Using PBE in CP2K, we search for the biaxial strain in the (010) plane that gives ZrHfO4 (Pc) a band gap of 3.827 eV, within a tolerance of 0.010 eV. Keep in mind that the runs are limited to 0, +0.75, +1.5 and +2.25 %.

A first run at +1.5 % comes out at 3.792 eV. That is too low, and one run cannot tell us which way to go, so we try +2.25 % next. It gives 3.711 eV.

That step went the wrong way, so we try 0 %, on the other side. It gives 3.930 eV. Going by a straight line through the two latest runs, the target sits at about +1.06 %. We run at +0.75 % and obtain 3.865 eV. No setting works here. The settings +0.75 % and +1.5 % are neighbours, and the target 3.827 eV falls between their results without either being close enough. The best we can do is +1.5 %, at 3.792 eV. Interpolating linearly, the target would be hit at about +1.14 %.